Question: which of 15 crystals that contain copper has a mean nearest-neighbour distance of 2.7785 Å, within 0.0300 Å? The mean nearest-neighbour distance is calculated for one candidate at a time with PET-OMat-S in UPET. Already available for all candidates is the mean atomic mass, shown below.

\begin{tabular}{lrr}
\hline
candidate & structure & mean atomic mass (u) \\
\hline
Cu3CS & Amm2 & 47 \\
Li4CuAsF3 & P6/mmm & 25 \\
Ni2Cu2Ru & I4/mmm & 69 \\
Cu3Te2 & P4mm & 89 \\
K2CuF4 & I4/mmm & 31 \\
CoCuPt2 & R3m & 128 \\
MnCuTe2 & P-3m1 & 93 \\
CoNiCu4Ag2 & Pm & 73 \\
AlCu & P4/nmm & 45 \\
CuAuSn2 & P-3m1 & 124 \\
Li4In2CoCu & R3m & 47 \\
Fe4NiCu2Pt & Amm2 & 76 \\
GaCuO2 & Cmc2\_1 & 41 \\
Al5Cu & R-3c & 33 \\
Ti2AlCu & Pmmm & 47 \\
\hline
\end{tabular}

Within crystals that contain copper, the mean atomic mass and the mean nearest-neighbour distance have tended to rise together: those with a higher mean atomic mass mostly have a larger mean nearest-neighbour distance. This informs the choice. Li4In2CoCu was calculated first and gives 2.6719 Å. Since the result falls short, Ni2Cu2Ru is chosen for its higher mean atomic mass of 69 u. Result: 2.4958 Å. The result for Ni2Cu2Ru moved away from the target, against the rule of thumb, so mean atomic mass is not all that counts. The search continues. Since the result falls short, MnCuTe2 is chosen for its higher mean atomic mass of 93 u. Result: 2.8029 Å. The crystal meets the requirement, so no further candidates are checked. Total: three runs.